The strain along [100] under uniaxial stress is varied for W5Si7Ge3 (Fmm2). The aim is a transverse strain of 0.15 %, with a tolerance of 0.03 %. VASP 6.6.1 computes each run with PBE. Only the following settings can be computed: -2, -1, +1 and +2 %.

At −2 %, the first run yields 0.30 %.

The value so far is too high. We know that a crystal that is stretched in one direction usually shrinks across it. The next setting is therefore +1 %. It gives −0.14 %.

Draw a straight line through the last two points. It meets the target near −1.0 %. At −1 %, the closest setting, we get 0.15 %.

The result is close enough to 0.15 %. No further run is needed.

The table lists every run described above, in the order in which it was made.

```
strain (%)  transverse strain (%)
−2                           0.30
1                           −0.14
−1                           0.15
```